### CsCu2Br3 (Cmcm): pressure required for a given mean nearest-neighbour distance

This report covers a search for the pressure that gives CsCu2Br3 (Cmcm) a mean nearest-neighbour distance of 2.5879 Å within 0.0010 Å, based on PBEsol calculations in Quantum ESPRESSO. Runs can only be made at the following settings: 0, 1, 2 and 3 GPa.

Starting at 0 GPa, the result is 2.6159 Å.

The result so far is too high, and pressure usually brings the atoms closer together. On that basis the search continues with 1 GPa, which returns 2.6152 Å.

Correct direction, insufficient step. Continuing to 2 GPa gives 2.5982 Å.

A straight line through the two latest points meets the target near 2.6 GPa, so 3 GPa is chosen. Result: 2.5873 Å.

This is within tolerance of the target, and the search ends.